The aim is to find the biaxial strain in the (0001) plane that brings the density of GaAlN2 (P3m1) to 4.554 g/cm³, with a tolerance of 0.005 g/cm³. Runs were done with PBE in VASP 6.6.1. Only a fixed set of settings can be used for the runs, namely -0.5, 0, +0.5 and +1 %.

The first run, at 0 %, gives 4.623 g/cm³.

The value so far is too high. Since stretching a crystal usually lowers its density, the next run uses +1 %, which gives 4.553 g/cm³.

With this, the tolerance is satisfied and the search was stopped.